## Tuning the mean nearest-neighbour distance of LiAsO3 (R-3) by biaxial strain in the (0001) plane

LiAsO3 (R-3), mean nearest-neighbour distance. Want 1.8960 Å, within 0.0020 Å. Will scan biaxial strain in the (0001) plane. PBEsol calculations in SIESTA. The available settings are -1.6, -0.8, 0, +0.8 and +1.6 %. Nothing in between can be run.

Run 1, at 0 %, gives 1.8911 Å.

Value too low at this point. Stretching a crystal usually moves its atoms apart, so we try +0.8 % next. The run gives 1.9001 Å. 0 % and +0.8 % are neighbours, and the target of 1.8960 Å falls between their results. Neither is close enough. The search ends without a match. Best is +0.8 %, at 1.9001 Å. Linear interpolation gives about +0.44 % for the target.